# Screening crystals that contain aluminium by band gap

This search uses r2SCAN in VASP 6.6.1 to calculate the band gap of 12 crystals that contain aluminium, one at a time, until one comes to 0.94 eV within 0.09 eV. For the record, PBEsol was used to relax the crystal structures before these values were calculated.

Here is the mean atomic mass of every candidate, which is known beforehand.

| candidate | mean atomic mass (u) |
|---|---|
| Y3AlGaN5 (Cm) | 43.3 |
| AlSb2AsP2 (I-4m2) | 67.9 |
| AlInS3 (Cm) | 47.6 |
| Ba2SrAl3Si3H3 (R3) | 44.2 |
| YScAl2O6 (P4/mmm) | 28.4 |
| AlInBiP (R3m) | 95.4 |
| Al5InN6 (P3m1) | 27.8 |
| LaAl2BO6 (R32) | 30.0 |
| TiAl (I4_1/amd) | 37.4 |
| Sc2Al3GaN6 (Cm) | 27.1 |
| BaZrAl2O6 (P4/mmm) | 37.9 |
| AlBAs2 (P-4m2) | 46.9 |

The choice is guided by a trend seen earlier for crystals that contain aluminium: those with a higher mean atomic mass tend to have a smaller band gap.

The search opens with Sc2Al3GaN6, and the result is 1.93 eV. Too high, so the next pick has a higher mean atomic mass. That is Ba2SrAl3Si3H3, at 44.2 u, and it comes out at 0.88 eV. This crystal fits the target, and the search ends here.